Which strain along [001] under uniaxial stress gives HgSnTeSe (Pmm2) a density of 7.55 g/cm³, within 0.01 g/cm³? We find out by calculation with r2SCAN in VASP. Runs are available only at -3, -2, -1 and 0 %.

We begin at -1 %. The result is 7.53 g/cm³. So far the value is too low. We know that stretching a crystal usually lowers its density. The search therefore moves to -3 %. The result is 7.62 g/cm³. One result at -3 % and one at -1 % enclose the target. The next setting, -2 %, lies in between. It yields 7.58 g/cm³. The target of 7.55 g/cm³ is bracketed by -2 % and -1 %. There is no setting between these two. Neither result is within the tolerance. We report -1 % as closest, with 7.53 g/cm³. A straight line between the two results hits the target at roughly -1.4 %.

Below, each run appears once, in the order in which it was made.

| strain (%) | density (g/cm³) |
|---|---|
| -1 | 7.53 |
| -3 | 7.62 |
| -2 | 7.58 |